Problem: which of 11 crystals of space group P31m has an elastic constant C13 of 28 GPa, to within 3 GPa? We calculate the elastic constant C13 with PBE in VASP 6.6.1, one candidate at a time.

From earlier calculations we have the following values of formation energy for the candidates.

```
candidate    formation energy (eV/atom)
MgZn5O6                           −1.65
Al3Ga2InP6                        −0.48
Zn3Si2GeN6                        −0.31
TiWN                              −0.85
Si5Sn                              0.10
ZrSi5C6                           −0.18
Si5PbC6                            0.07
Al5GaN6                           −1.25
Al3Ga2InSb6                       −0.15
Al5InP6                           −0.56
Sc5AlN6                           −1.68
```

Previous results for crystals of space group P31m indicate that the elastic constant C13 is mostly lower when the formation energy is higher. That helps us choose among the candidates.

The first calculation, for ZrSi5C6, gives 94 GPa. The value exceeds the target, so Si5Sn, with a higher formation energy of 0.10 eV/atom, comes next and gives 29 GPa. So this is the crystal we were looking for.